**Finding the biaxial strain in the (0001) plane that gives Zn2CdHgS4 (P3m1) the wanted strain normal to the plane**

Here's the question: at which biaxial strain in the (0001) plane does the strain normal to the plane of Zn2CdHgS4 (P3m1) reach 1.386 %, to within 0.100 %? We answer it with r2SCAN calculations in VASP. Before guessing, remember that the setting can only be -2, -1, +1 and +2 %, because those are the runs we are able to do.

First we try +2 %, which gives −1.465 %. We are too low at this point. The physics helps here: a crystal that is stretched in a plane usually gets thinner across it. So we move to +1 %, and that gives −0.726 %.

A linear estimate from the last two runs points to about −1.9 %. Taking the nearest available setting, −2 %, we get 1.432 %. So we are within the tolerance of the target and can stop here.